To find which of 11 films with (001) faces that contain silicon has an ionisation energy of 4.94 eV within 0.20 eV, we run HSE06@PBE calculations in GPAW, one candidate at a time. All calculations start from structures that had already been relaxed with PBEsol. Each candidate's band gap has been calculated before, and the values are gathered here.

| candidate | crystal structure | film | band gap (eV) |
|---|---|---|---|
| Si3GeO8(001) | Immm | 9.1 Å | 4.09 |
| Al2SiO5(001) | Cmcm | 4.5 Å | 4.54 |
| Si2GeN4(001) | P2_1/m | 13.6 Å | 4.45 |
| SrCaSi(001) | Pnma | 18.0 Å | 0.64 |
| SiO2(001) | P4_32_12 | 5.3 Å | 5.25 |
| SiGeO4(001) | C2 | 12.7 Å | 4.78 |
| SiGeN2O(001) | P2_1 | 19.3 Å | 4.26 |
| Si(001) | C2/m | 20.4 Å, H-capped | 1.17 |
| Zr5Si5Se4O16(001) | – | 13 Å, Se at the surface | 1.37 |
| ZnSiO3(001) | C2/m | 11.0 Å | 4.80 |
| Al2Si2O7(001) | C2/c | 8.8 Å | 6.58 |

Looking at earlier results for films with (001) faces that contain silicon, a larger band gap usually comes with a higher ionisation energy. The search makes use of this. Starting with Al2SiO5(001), the calculation gives 6.59 eV. The last result is too high, which points to a crystal with a smaller band gap. For Si3GeO8(001), with 4.09 eV, we get 8.83 eV. Here the trend fails: Si3GeO8(001) lands further from the target, so factors other than the band gap must play a part. The search goes on. With the result above the target, we try SrCaSi(001), whose band gap of 0.64 eV is smaller. Its result is 2.66 eV. A linear estimate through the two most recent results gives a band gap of about 1.91 eV. Of the candidates still available, Zr5Si5Se4O16(001) lies nearest at 1.37 eV, and its result is 5.02 eV. It therefore matches the target of 4.94 eV, and the search is complete.